Question: at which biaxial strain in the (0001) plane does the density of LiAlO2 (R-3m) reach 3.35 g/cm³, within 0.01 g/cm³? Answered with PBE calculations in Quantum ESPRESSO 7.5. Only the settings -1, 0, +1 and +2 % are open for runs.

Run 1 at 0 % yields 3.30 g/cm³.

The value so far is too low. Since stretching a crystal usually lowers its density, the next setting is −1 %, which gives 3.36 g/cm³. That lies close enough to the target of 3.35 g/cm³, and the search stops here after two runs.